We want the share of Zr replaced by Hf that brings the density of states near the Fermi level of Zr2Ga (I4/mcm) to 0.896 states/eV per atom, allowing 0.001 states/eV per atom either way. Calculations with r2SCAN in GPAW 26.7.0 settle this. Calculations are only available at the following settings: 0, 25, 50, 75 and 100 %.

At 75 %, the first run gives 0.864 states/eV per atom.

Too low so far. Since one run gives no direction, we add a run at 50 % and get 0.894 states/eV per atom.

The last step went the right way but not far enough, so we go further, to 0 %. That gives 0.924 states/eV per atom.

With the target between the values at 0 % and 50 %, a run at 25 %, which sits between them, is the obvious next step. It gives 0.899 states/eV per atom.

No available setting meets the target. The neighbouring settings 25 % and 50 % bracket 0.896 states/eV per atom, yet both miss the tolerance. Of the two, 50 % comes closest at 0.894 states/eV per atom, and linear interpolation puts the target at about 40 %.